Pressure as a control on the volume per atom of NiSi2 (fluorite)

My aim in this section is to find the pressure at which NiSi2 (fluorite) attains a volume per atom of 12.00 Å³, to within 0.05 Å³. The calculations were done with PBEsol, using VASP 6.6.1. Calculations are available only at the following settings: 0, 4, 8, 12 and 16 GPa.

At 4 GPa, the starting point, the result is 12.74 Å³. The value so far is too high. Since pressure lowers the volume per atom, I move to 12 GPa, which gives 12.22 Å³.

A straight line through the last two runs reaches the target at about 15.4 GPa. The nearest available setting is 16 GPa, and there I obtain 12.01 Å³. With this result inside the tolerance, no further runs are needed. The search took three runs.

The following table gathers the runs described above in the order in which they were made.

```
pressure (GPa)  volume per atom (Å³)
4                              12.74
12                             12.22
16                             12.01
```